## Finding the strain along [11-20] under uniaxial stress that gives MgZn4S5 (R3m) a chosen minimum direct gap

We look for the strain along [11-20] under uniaxial stress at which MgZn4S5 (R3m) has a minimum direct gap of 2.36 eV, within 0.01 eV, using optB88-vdW in SIESTA. Before these calculations, all structures had been relaxed with r2SCAN. Only the settings -3.6, -2.4, -1.2 and 0 % are available for runs.

Our first run is at 0 %. It yields 2.43 eV. Since the first run already used a setting at the edge of the range and gave too high a value, only one direction is left. The run with −1.2 % gives 2.40 eV. A straight line through the two latest results hits the target at about −2.8 %. The closest setting is −2.4 %, with a result of 2.37 eV. This is within the tolerance, so the search ends here.

Here is the full list of runs, kept in the order in which they were made.

```json
[
  {"strain (%)": 0, "minimum direct gap (eV)": 2.43},
  {"strain (%)": -1.2, "minimum direct gap (eV)": 2.40},
  {"strain (%)": -2.4, "minimum direct gap (eV)": 2.37}
]
```